A screen of crystals of space group Imm2 for a chosen formation energy

We search 8 crystals of space group Imm2 for one with a formation energy of −1.228 eV/atom, within 0.070 eV/atom, computing candidates one by one with SevenNet-0+D3(BJ) in SevenNet. From earlier calculations, the volume per atom of every candidate is already known:

```
candidate	volume per atom (Å³)
Zr2SiSnO8	11.575
ZnCd2S3	23.204
SnSiO4	21.170
ZnCd2Te3	32.352
WMo3Se2S6	17.862
Al5Sb4As	27.673
Sb2CO5	12.967
Mo2TeS3	19.462
```

The choice is guided by earlier results for crystals of space group Imm2: where the volume per atom is larger, the formation energy is mostly higher as well.

Starting from WMo3Se2S6, the calculated formation energy is −0.948 eV/atom. With the result too high, we turn to Sb2CO5, which has a smaller volume per atom (12.967 Å³). Result: −1.239 eV/atom. Here the search ends, since this is the crystal that was looked for.